Point defects in crystals that contain lead screened for a given change in volume per atom

The aim was to find which of 10 point defects in crystals that contain lead had a change in volume per atom of -2.89 %, within 0.06 %. The change in volume per atom was calculated for one candidate at a time with rev-vdW-DF2 in VASP. For each candidate the distance to the site's neighbours was known from earlier calculations, as listed in the following table.

```
candidate  crystal structure                      defect  mean distance to neighbours (Å)
SiPbSe3                  R3m                      25% Ga                            2.317
PbC2O4                   P-1   N-doped, cell of 28 atoms                            1.308
SnPb3O4                 P4mm  Ag-doped, cell of 32 atoms                            2.395
ZnSnPb2O5               P3m1  Cl-doped, cell of 36 atoms                            2.809
PbI2                  P6_3mc                    12.5% Bi                            3.205
GePbPBr               Pmn2_1                    12.5% Al                            2.397
TiPbSe2S2               P3m1  Sb-doped, cell of 24 atoms                            2.628
ZnPbS2                   R3m  As-doped, cell of 28 atoms                            2.478
Sn2PbO3               P4/nmm  Bi-doped, cell of 24 atoms                            2.284
PbSb2Te4                R-3m  Br-doped, cell of 28 atoms                            3.067
```

The choice was guided by earlier results for point defects in crystals that contain lead, in which a larger distance to the site's neighbours mostly went with a larger change in volume per atom.

GePbPBr with 12.5% Al came first and gave a change in volume per atom of -0.40 %. This was too high, so a crystal with a smaller distance to the site's neighbours came next: Bi-doped Sn2PbO3, whose distance to the site's neighbours was 2.284 Å. It gave -2.89 %. The search closed with Bi-doped Sn2PbO3, whose value of -2.89 % met the target of -2.89 %.